This section looks for a minimum direct gap of 1.308 eV among 10 crystals of space group P3m1, with a tolerance of 0.100 eV. Calculations use r2SCAN in VASP 6.6.1 and are done one by one. Relaxation of the structures was done earlier with PBEsol, not with the method used here.

We already have the mean atomic mass for every candidate, as follows.

```
candidate	mean atomic mass (u)
ScAlO3	24.0
Si3GeO8	23.7
AlGa4InN6	42.1
TiSi2C3	23.3
Sc2AsN	44.7
Sc3Al2InN6	32.3
Al5GaN6	24.1
Zn6TeSeS4	60.6
Ga2InP3	57.9
AlGa2In3N6	49.6
```

Among crystals of space group P3m1, earlier results link a higher mean atomic mass to a smaller minimum direct gap in most cases. We use this to choose.

The first candidate is AlGa4InN6. Its minimum direct gap comes out at 1.436 eV. The result exceeds the target. We move to Sc2AsN, with a higher mean atomic mass of 44.7 u, and get 1.340 eV. This is the crystal sought. The search ends after two runs.